For WC (WC type), the share of W replaced by Mo is to be found at which the basal-plane product of resistivity and mean free path comes to 22.8 ×10⁻¹⁶ Ω m², with a tolerance of 0.5 ×10⁻¹⁶ Ω m². The runs are done with PBE in GPAW. No settings other than 0, 33.3, 66.7 and 100 % are accessible for the runs.

The search is started at 0 %, where 25.2 ×10⁻¹⁶ Ω m² results.

Too high a value was returned by the first run, made at an extreme setting. This left settings on a single side, of which 66.7 % was taken next. It gave 18.1 ×10⁻¹⁶ Ω m².

From a straight line through the last two results, the target is expected near 23 %. The run is made at 33.3 % and gives 22.7 ×10⁻¹⁶ Ω m².

The result lies close enough to the target, and no further runs are needed. In total, three runs were made.